### TaW3O8 (Pmmm): the biaxial strain in the (100) plane required for a given mean nearest-neighbour distance

It was to be found at which biaxial strain in the (100) plane the mean nearest-neighbour distance of TaW3O8 (Pmmm) comes to 1.9658 Å, within 0.0020 Å. For this, calculations were run with PBEsol in SIESTA 5.4.2. Calculations are restricted to the settings -2.25, -1.5, -0.75 and 0 %, and no others can be run.

A first run was made at 0 % and gave 1.9810 Å. The run so far gave a value that is too high, and stretching a crystal usually moves its atoms apart. This points towards -1.5 %, which was run next and gave 1.9605 Å. Since the target falls between the results at -1.5 % and at 0 %, -0.75 % was taken next, lying between them. It gave 1.9702 Å. Neither -1.5 % nor -0.75 % gives a result within the tolerance, although the target of 1.9658 Å lies between their results and no available setting lies between them. The closest value, 1.9702 Å, was obtained with -0.75 %. The target would be reached at about -1.09 % on a straight line between the two.

The table below gives every run mentioned above, in the sequence in which it was carried out.

| strain (%) | mean nearest-neighbour distance (Å) |
|---|---|
| 0 | 1.9810 |
| -1.5 | 1.9605 |
| -0.75 | 1.9702 |